Which of the arsenic-doped crystals that contain carbon has the wanted substitution energy

Among 8 arsenic-doped crystals that contain carbon, which one reaches a substitution energy of 2.6 eV, to within 0.1 eV? Candidates are calculated one by one with r2SCAN in VASP. Earlier calculations already give the distance to the site's neighbours for every candidate. These values are collected in the following table.

```
candidate   crystal structure                      defect  mean distance to neighbours (Å)
TaSiC2                   P3m1  As-doped, cell of 48 atoms                           2.2387
Si5Ge2SnC4                 R3  As-doped, cell of 24 atoms                           2.3485
Si7Ge2C3                   Cm  As-doped, cell of 36 atoms                           2.3677
GeC               zinc blende  As-doped, cell of 32 atoms                           2.3106
MoSiC                    I4mm  As-doped, cell of 27 atoms                           2.6285
GeSiC2                  P-4m2  As-doped, cell of 32 atoms                           2.2389
SiC                  wurtzite  As-doped, cell of 48 atoms                           2.2166
Sc4C3                   I-43d  As-doped, cell of 28 atoms                           2.5283
```

The choice is guided by earlier results for arsenic-doped crystals that contain carbon. In these, crystals with a larger distance to the site's neighbours mostly have a lower substitution energy.

Starting with As-doped Sc4C3, the substitution energy is 0.1 eV. Since the value is too low, a smaller distance to the site's neighbours is needed. As-doped Si5Ge2SnC4 has 2.3485 Å and gives −0.2 eV. Against the tendency, As-doped Si5Ge2SnC4 moved the value away from the target. Distance to the site's neighbours is clearly not all that counts. I continue. Since the value is too low, a smaller distance to the site's neighbours is needed. As-doped SiC has 2.2166 Å and gives 4.9 eV. A straight line through the last two results puts the target at a distance to the site's neighbours of about 2.2761 Å. Of those left, As-doped GeC comes nearest (2.3106 Å). It gives 2.6 eV. The search is complete after four runs, since this crystal is the one that was looked for.